Screening crystals of space group Imm2 for a target effective electron mass

The question is which of 11 crystals of space group Imm2 has an effective electron mass of 0.6 mₑ, within 0.1 mₑ. The effective electron mass is calculated for one candidate at a time with PBE in GPAW. From earlier calculations, the band gaps of the candidates are as follows.

```
candidate,band gap (eV)
Mg4H3F5,5.13
Si3Ge3N8,2.10
HfTi2GeO8,1.49
CsRbSnBrCl5,2.23
ZrHfTi2O8,2.33
Si2PbC3,0.80
CsKBa4As2Br4,1.07
Si7Ge3,0.52
MgZn2Te3,1.45
Si4GeSn,0.33
Al2InAsP2,1.27
```

Among crystals of space group Imm2, a larger band gap has mostly gone with a larger effective electron mass in earlier results. The choice of candidates follows this trend. For Si4GeSn, the first candidate, the effective electron mass comes out as 0.3 mₑ. The value lies below the target, so the search turns to a larger band gap and takes MgZn2Te3, at 1.45 eV. This gives 0.1 mₑ. Against the rule of thumb, MgZn2Te3 takes the result further from the target. The band gap alone does not decide, and the search goes on. With the result too low, ZrHfTi2O8 is chosen for its larger band gap of 2.33 eV. It yields 1.3 mₑ. From a linear estimate through the last two results, the target lies near a band gap of 1.82 eV. The closest remaining candidate is Si3Ge3N8, at 2.10 eV, which gives 0.4 mₑ. With the result too low, CsRbSnBrCl5 is chosen for its larger band gap of 2.23 eV. It yields 0.6 mₑ. Thus the crystal being looked for is found after five runs.